The question is at which share of O replaced by Se the distance to the site's neighbours of Sr2TiO4 (I4/mmm) reaches 2.736 Å, within 0.080 Å. Calculations with PBEsol in VASP 6.6.1 answer it. Runs are available only at 0, 2.78, 5 and 12.5 %.

The first run, at 2.78 %, gives 2.519 Å. The result is too low. To learn the direction, a second run is made at 5 %. It gives 2.563 Å. The last two runs, joined by a straight line, point to about 13.7 %. The next run is at 12.5 %, the nearest setting. It gives 2.961 Å. The result for 5 % lies on one side of 2.736 Å, and the result for 12.5 % lies on the other. No setting lies between 5 % and 12.5 %. Neither result is close enough. The nearer result belongs to 5 % and is 2.563 Å. A linear estimate for the target setting is about 8.3 %.

Each run described above appears in the table below. The order is the order of computation.

```
share replaced (%)  mean distance to neighbours (Å)
2.78                                          2.519
5                                             2.563
12.5                                          2.961
```